## Candidates for a target Young's modulus among crystals of space group Pm that contain silicon

Which of 10 crystals of space group Pm that contain silicon has a Young's modulus of 165.9 GPa within 4.0 GPa? Candidates are calculated one at a time with SevenNet-l3i5 in SevenNet 0.13.0. For each candidate, formation energy is already available from earlier calculations:

```
candidate     formation energy (eV/atom)
Ni5Pt3Si5Ge3                      -0.505
Ni6Ru2Si3Ge                       -0.461
Si5GeSn2                           0.130
PdIr3Si3Ge                        -0.583
Si2GeSnO8                         -2.017
Si2Ge11Sn3                         0.049
SiGeSnN4                          -0.188
ZrSi3Ge2C2                        -0.001
CoPd2PtSi4                        -0.562
Ti4Ni4SiGe3                       -0.752
```

Earlier results for crystals of space group Pm that contain silicon show that a higher formation energy mostly goes with a lower Young's modulus. This guides the choice among crystals of space group Pm that contain silicon.

Starting with CoPd2PtSi4, the calculated Young's modulus is 114.8 GPa. Since the value falls short of the target, Ti4Ni4SiGe3 is chosen next for its lower formation energy of -0.752 eV/atom. Result: 154.1 GPa. To raise the value, a crystal with a lower formation energy is taken: Si2GeSnO8, at -2.017 eV/atom. Its result is 346.6 GPa. The formation energy window set by the results and the search rule, -2.017 eV/atom to -0.752 eV/atom, contains no untried candidate, so the search ends without a match. The closest result was for Ti4Ni4SiGe3, which gave 154.1 GPa.